**Selection of a crystal from crystals of space group R3c by its band gap**

Which of 8 crystals of space group R3c has a band gap of 3.491 eV, within 0.100 eV? The band gap is calculated for one candidate at a time, with PW91 in VASP 6.6.1. All calculations were performed on structures previously relaxed with PBEsol.

For all candidates, the mean atomic mass is known beforehand. The values are listed below.

```
candidate,mean atomic mass (u)
NaNbO3,32.8
LiNbO3,29.6
LiTaO3,47.2
MgSiSe3,57.9
ScAlO3,24.0
MgGeSe3,66.8
SnPbO3,74.8
AlInO3,38.0
```

A trend known from earlier results for crystals of space group R3c was used: a higher mean atomic mass mostly goes with a smaller band gap. The calculation for the first candidate, MgGeSe3, yields 0.161 eV. With the result too low, LiNbO3 is taken next, as its mean atomic mass of 29.6 u is lower. It gives 3.513 eV. The target 3.491 eV is thereby met, so this crystal was taken as the one looked for.